Choice of the uniaxial strain along z for a prescribed volume per atom of KCl (rock salt)

We determine the uniaxial strain along z at which the volume per atom of KCl (rock salt) reaches 30.87 Å³ within 0.06 Å³, using PBEsol calculations in the unnamed code. Calculations are available only at the following settings: -3, -2.5, -2, -1.5, -1, -0.5, 0, +0.5, +1, +1.5, +2, +2.5 and +3 %.

The first setting, 0 %, yields 30.41 Å³.

It is known that stretching a crystal usually gives it more volume. As the value so far is too low, the search moves to +1.5 %, which gives 30.87 Å³. This meets the target of 30.87 Å³ within tolerance, and the search stops.